You vary the biaxial strain in the (001) plane for VWMo2S8 (Pmm2) until its volume per atom comes to 18.12 Å³ within 0.07 Å³. The calculations run in tblite 0.8.0 with GFN1-xTB. Only the settings 0, +1.5, +3 and +4.5 % are available for runs.

A first calculation at +1.5 % gives 17.22 Å³.

The current value is too low. From physics we know that stretching a crystal usually gives it more volume, so +4.5 % is the sensible next choice. It yields 18.12 Å³.

The value is within the tolerance, and the search ends after two runs.